### Thickness of a film with (110) faces as a handle on the band gap of CdTe (zinc blende)

Using PBEsol in VASP 6.6.1, we vary the thickness of a film with (110) faces for CdTe (zinc blende) until its band gap comes to 1.309 eV, within 0.030 eV. Keep in mind that runs can be done only at 4.6, 6.9, 9.2 and 11.4 Å.

We start at 9.2 Å and obtain 1.448 eV. Too high so far, and with one point the direction is unknown. The run at 11.4 Å gives 1.311 eV. That is within the tolerance, which ends the search after two runs.